So for Sr2Hf7O16 (R-3), we're looking for the biaxial strain in the (0001) plane where the minimum direct gap comes out at 4.642 eV, within 0.010 eV. The runs are PBE, done in VASP 6.6.1. Runs are possible at -2.25, -1.5, -0.75 and 0 %. That's the full list.

At -1.5 %, the result is 4.616 eV. That's our starting point.

We're below the target. Which way to move? One run can't say. So we try 0 %, and get 4.699 eV.

A linear estimate from the last two runs says about -1.03 %. Closest available is -0.75 %. It gives 4.664 eV.

No setting hits the target. 4.642 eV falls between the results of -1.5 % and -0.75 %, which are neighbours. Both miss the tolerance. -0.75 % comes closest, at 4.664 eV. Drawing a line between them, we would hit the target near -1.09 %.